### Selecting among crystals of two elements by mean nearest-neighbour distance

We seek, among 11 crystals of two elements, a crystal whose mean nearest-neighbour distance equals 2.27 Å to within 0.02 Å, calculating the mean nearest-neighbour distance of each candidate in turn with MACE 0.3.16 using MACE-MPA-0. For all candidates the mean atomic mass is available in advance, as the following table shows.

| candidate | structure | mean atomic mass (u) |
|---|---|---|
| AlAs | rock salt | 51 |
| ZrMo2 | cubic Laves | 94 |
| Ni7Si4 | P-6m2 | 48 |
| Cu4Ag3 | I4/mmm | 83 |
| Si3C2 | Imm2 | 22 |
| HfGe | rock salt | 126 |
| ZrS2 | I-42d | 52 |
| SiGe | Imm2 | 50 |
| BeSe | zinc blende | 44 |
| Ni3Sb | P6_3/mmc | 74 |
| NdY | R-3m | 117 |

Earlier results for crystals of two elements point to a common trend: where the mean atomic mass is higher, the mean nearest-neighbour distance is mostly larger as well. This relation guided the choice of candidates.

Beginning with Si3C2, one obtains a mean nearest-neighbour distance of 1.87 Å. Because the last value is too low, ZrS2 is chosen next for its higher mean atomic mass of 52 u, yielding 2.44 Å. On a linear estimate from the two latest results, the target corresponds to a mean atomic mass of roughly 43 u, so BeSe (44 u), the closest of those left, is calculated next and yields 2.26 Å. This value matches the target of 2.27 Å within the tolerance, so this crystal is the one sought.